Using the unnamed code with PBE+D3(BJ), we searched for the biaxial strain in the (0001) plane that brought the volume per atom of WMoSe2S2 (P3m1) to 17.8 Å³, within a tolerance of 0.1 Å³. Only the settings -2.4, -1.2, 0, +1.2 and +2.4 % were available for the calculations.

The starting point was 0 %, with a result of 18.6 Å³. The next step followed from the fact that stretching a crystal usually gives it more volume. Given that the value so far was too high, −1.2 % was evaluated and produced 18.2 Å³. Drawing a straight line through the last two points gave an estimate of about −2.4 %. The nearest available setting was −2.4 %, which gave 17.8 Å³. The result was accordingly accepted as matching the target of 17.8 Å³, and the search was stopped.